PBE calculations in VASP, one candidate at a time, seek a density of 8.572 g/cm³ (within 0.400 g/cm³) among 9 crystals of space group P4/mmm. The table gives the mean atomic mass, already known, for every candidate.

| candidate | mean atomic mass (u) |
|---|---|
| PtB5 | 42 |
| TiSeF2 | 41 |
| W3Mo | 162 |
| SeO | 47 |
| KCl | 37 |
| HoO3 | 53 |
| RuSb3 | 117 |
| CrRuB2N | 38 |
| PtGe | 134 |

Earlier results for crystals of space group P4/mmm show that a higher mean atomic mass mostly goes with a higher density. This guides the choice among the candidates.

1. First candidate: SeO, giving 6.328 g/cm³.
2. To bring the value up, HoO3 with a higher mean atomic mass (53 u) is calculated next: 7.198 g/cm³.
3. Too low. Next is RuSb3, whose mean atomic mass is higher at 117 u, giving 8.536 g/cm³.

The result is within the tolerance, and this crystal is the one sought.